At which biaxial strain in the (0001) plane does the volume per atom of Al3Ga5Se8 (P3m1) reach 23.951 Å³, within 0.070 Å³? I answered this with PBE+D3(BJ) calculations in the unnamed code. I have -2, -1, 0, +1 and +2 % to choose from when setting up runs, and nothing in between.

Starting at 0 %, I get 24.474 Å³. The result so far is too high. Since stretching a crystal usually gives it more volume, I moved to −1 %, which gives 24.115 Å³.

Not far enough yet, so the next run is further along at −2 %, which gives 23.755 Å³. Result of the search: no setting fits. 23.951 Å³ falls between the results for the neighbouring settings −2 % and −1 %, outside the tolerance of both. Closest is −1 % (24.115 Å³). A straight line through the two results crosses the target at about −1.5 %.